My goal was a net spin moment per atom of 0.701 μB for Mn6GeSnC2 (P4/mmm), within 0.006 μB, by adjusting the strain along [001] under uniaxial stress. I did the calculations in VASP at the PBE level. Runs are possible only at 0, +1, +2 and +3 %.

Starting at 0 %, I got a value of 0.634 μB.

The value from my first run was too low, and that run had used the last setting available in that direction. That left one side only, so I tried +2 % and got 0.698 μB.

This is close enough to 0.701 μB, and the search ended with that run.